Among 12 crystals that contain vanadium, one with a bulk modulus of 64.9 GPa, within 9.0 GPa, was sought. Candidates were calculated one after another with PET-OMat-S in UPET 0.3.1. The formation energy of each candidate was known from earlier calculations and is listed below.

| candidate | structure | formation energy (eV/atom) |
|---|---|---|
| TaVC2 | P4/mmm | -0.52 |
| V2CoIrSi8 | R3m | -0.28 |
| Ti2VSi3 | Amm2 | -0.49 |
| Nb3V2N5 | I4/mmm | -0.95 |
| NaVCuN2 | P-4m2 | -0.29 |
| V3Ni4Si | Pm | -0.23 |
| VMn | CsCl type | -0.31 |
| HfVCN | P4/mmm | -0.96 |
| Nb2VCN2 | I4/mmm | -0.80 |
| VSnPbC | P3m1 | 0.73 |
| HfVN2 | P-3m1 | -1.15 |
| VCrMo4N6 | P3m1 | -0.60 |

For crystals that contain vanadium, earlier results indicated that the bulk modulus was mostly lower when the formation energy was higher. Candidates were picked on that basis.

The search began with NaVCuN2, which gave 77.8 GPa. Above target, so the search moved to a higher formation energy: V3Ni4Si (-0.23 eV/atom) gave 190.6 GPa. With V3Ni4Si the result moved away from the target, contrary to the rule of thumb. More than the formation energy was involved, so the search went on. Since the value exceeded the target, VSnPbC was chosen for its higher formation energy of 0.73 eV/atom. Its result was 63.4 GPa. The match was found here, after three runs.